# Searching crystals with the rock-salt structure for a wanted density

I looked for a density of 8.075 g/cm³, within 0.100 g/cm³, among 10 crystals with the rock-salt structure. Each candidate was calculated in turn, using MACE-MPA-0 in MACE 0.3.16.

The mean atomic mass is already known for every candidate. Here it is:

```
candidate  mean atomic mass (u)
InN                       64.41
BaSe                     108.15
AsTe                     101.26
EuTe                     139.78
BiTe                     168.29
SiGe                      50.36
TlF                      111.69
GdBi                     183.12
GeC                       42.32
NiSi                      43.39
```

I chose by mean atomic mass. In earlier results for crystals with the rock-salt structure, crystals with a higher mean atomic mass mostly have a higher density.

EuTe came first, with a result of 6.681 g/cm³.

The value was too low, so the next candidate needed a higher mean atomic mass. GdBi has 183.12 u. Its result was 9.283 g/cm³.

From the last two results, a linear estimate suggests a mean atomic mass of about 163.00 u. So I ran BiTe, whose mean atomic mass of 168.29 u is closest. That gave 8.127 g/cm³.

This one fits, so I stopped here.